The goal is a volume per atom of 12.869 Å³ for Si4GeC3 (P-43m), within 0.030 Å³. The setting varied is the biaxial strain in the (001) plane. Calculations use HSE03 in the unnamed code. Runs are possible only at the following settings: -1.6, -0.8, 0, +0.8 and +1.6 %.

The search starts at -1.6 %. The result is 12.356 Å³. The value so far is too low. Since stretching a crystal usually gives it more volume, the next setting is taken from the side this points to. That setting is -0.8 %. It gives 12.490 Å³. The linear estimate through the two latest points is +1.46 %. Rounded to an available setting, this is +1.6 %. The calculation there gives 12.886 Å³. The target of 12.869 Å³ is reached within the tolerance. The search stops after three runs.